Which uniaxial strain along z gives the target energy above the undeformed crystal for GaN (zinc blende)

Using the unnamed code with r2SCAN, I looked for the uniaxial strain along z at which the energy above the undeformed crystal of GaN (zinc blende) came to 1.1 meV/atom, allowing a deviation of 0.3 meV/atom. Runs were possible at +0.5, +1, +1.5, +2, +2.5 and +3 % and at no other settings.

My first run was at +0.5 %. It gave 0.3 meV/atom. Since the energy rises as the crystal is deformed further and the current value was too low, the next run went to +2 %. That run gave 4.0 meV/atom. The results at +0.5 % and +2 % bracketed the target, so I ran +1.5 % next, between them, and got 2.3 meV/atom. Between +0.5 % and +1.5 % the result crossed the target, so I picked +1 % in that range. The result was 1.0 meV/atom. Since that was close enough to 1.1 meV/atom, no further runs were needed.

The runs described above, in the order they were made, were as follows:

| strain (%) | energy above the undeformed crystal (meV/atom) |
|---|---|
| 0.5 | 0.3 |
| 2 | 4.0 |
| 1.5 | 2.3 |
| 1 | 1.0 |